Using the unnamed code with r2SCAN+rVV10, we search for the pressure at which the band gap of CeO2 (CdI2 type) comes to 2.45 eV within 0.01 eV. The calculations are limited to a fixed set of settings, namely -1, 0, 0.3, 0.7, 1.5, 5, 7.5 and 10 GPa.

At 0 GPa, the starting point, the result is 2.48 eV. This is too high, and a single run does not show which way to go, so a second run follows at 0.3 GPa. It gives 2.47 eV. A linear estimate from the last two results puts the target near 0.90 GPa. We therefore run at 0.7 GPa, the closest available setting, and obtain 2.45 eV. That does it. The run at 0.7 GPa gives 2.45 eV, which meets the target after three runs.